Among 11 crystals that contain silicon, one with a maximum zone-centre phonon frequency without LO shift of 322.66 cm⁻¹, within 10.00 cm⁻¹, is to be found. Candidates are calculated one at a time with PBE+D3(BJ) in the unnamed code.

Values of volume per atom from earlier calculations are given for each candidate in the table below.

| candidate | structure | volume per atom (Å³) |
|---|---|---|
| GeSiC2 | P-6m2 | 14.496 |
| SiPbSb2 | R3m | 34.592 |
| SiGeP2 | Cm | 19.457 |
| ScInSiS | P3m1 | 23.922 |
| SiSnS4 | P-4m2 | 22.935 |
| SiPbS4 | P-4m2 | 23.394 |
| Mg2SiSnO6 | R3 | 10.059 |
| SiGeS4 | P-4m2 | 21.266 |
| SiTe2 | CdI2 type | 26.367 |
| SiSeS | P3m1 | 19.302 |
| SiGe5AsP5 | Cm | 20.080 |

Previous results for crystals that contain silicon indicate that a larger volume per atom mostly comes with a lower maximum zone-centre phonon frequency without LO shift. Candidates were chosen with this in mind. The first candidate is SiGeP2, with a maximum zone-centre phonon frequency without LO shift of 489.68 cm⁻¹. Above target, so the next candidate has a larger volume per atom: SiTe2 at 26.367 Å³, giving 300.47 cm⁻¹. A linear estimate from the last two results places the target near a volume per atom of 25.557 Å³. The closest remaining candidate, ScInSiS at 23.922 Å³, gives 321.59 cm⁻¹. This crystal matches the target, so the search is stopped. Total: three runs.